Finding the biaxial strain in the (010) plane that gives Si5GeN8 (Pm) a chosen density

The aim here is to find the biaxial strain in the (010) plane at which Si5GeN8 (Pm) has a density of 3.633 g/cm³, within 0.008 g/cm³. The density was calculated with PET-OMAD-S in UPET 0.3.1. Runs could be performed only at -3, -2, -1 and 0 %.

Starting at 0 %, we obtain 3.575 g/cm³. Our value is too low. We know that stretching a crystal usually lowers its density, so the next setting to try is -1 %, and it yields 3.629 g/cm³. The result falls within the tolerance, which completes the search after two runs.